### Tuning the effective electron mass of Si2N2O (Cmc2_1) by biaxial strain in the (010) plane

At which biaxial strain in the (010) plane does the effective electron mass of Si2N2O (Cmc2_1) come to 0.761 mₑ, within 0.006 mₑ? Calculations with PBE in SIESTA 5.4.2 answer this. Runs are available only at the following settings: -1.2, 0, +1.2 and +2.4 %.

A first run at +2.4 % yields 0.676 mₑ. A first run at the edge of the range gave too low a value. There is nothing further out to try, so the search moves inward to +1.2 %, which yields 0.725 mₑ. A linear estimate from the last two runs points to about +0.3 %. The run is made at 0 %, the nearest available setting, and yields 0.762 mₑ. That falls within the tolerance, which completes the search in three runs.